Search among 13 crystals of three elements for an elastic constant C12 of 80 GPa, tolerance 5 GPa. Each candidate run separately with CHGNet 0.3.0 in the chgnet package.

The table lists the mean nearest-neighbour distance for each candidate. These values come from earlier calculations.

| candidate | mean nearest-neighbour distance (Å) |
|---|---|
| MgBe2P2 (P-3m1) | 2.302 |
| Pb3Te2Se (P-3m1) | 3.192 |
| ZnSiN2 (P3m1) | 1.797 |
| LiTaO3 (R3c) | 1.964 |
| CrMoO6 (P4/mmm) | 1.852 |
| BaMoO3 (cubic perovskite) | 2.250 |
| SnSO (P2_13) | 2.326 |
| Tl2SnF6 (P-3m1) | 2.229 |
| GaInSb2 (P3m1) | 2.738 |
| HfGeO4 (I-4m2) | 1.949 |
| NiBiO3 (R3m) | 2.004 |
| Ga2MoO6 (P4_2/mnm) | 1.958 |
| BaIn2As2 (P6_3/mmc) | 2.904 |

Among crystals of three elements, earlier results link a larger mean nearest-neighbour distance to a lower elastic constant C12 in most cases. The choice follows this.

Run 1 is GaInSb2. Its elastic constant C12 comes out at 29 GPa. This is below the target, so a crystal with a smaller mean nearest-neighbour distance is next: SnSO, with 2.326 Å. It gives 83 GPa. The crystal we looked for is found. The search ends.